Tuning the volume per atom of BaIF (P4/nmm) by share of I replaced by Cl

The question is at which share of I replaced by Cl the volume per atom of BaIF (P4/nmm) comes to 29.3 Å³ to within 0.3 Å³. It is answered by calculations with PBE in SIESTA 5.4.2. No setting other than 0, 25, 50, 75 and 100 % can be used in the runs.

Starting at 100 %, the calculation yields 23.5 Å³. Since the result at the extreme setting was already too low, the search continues on the one remaining side with 50 %, which gives 27.3 Å³. Drawing a straight line through the two latest results puts the target near 24 %, so the next run is at 25 %. It gives 28.3 Å³. The step went in the right direction but not far enough, so the next run is at 0 %, further on. It gives 29.1 Å³. This meets the target of 29.3 Å³: at 0 % the result is 29.1 Å³, after four runs in all.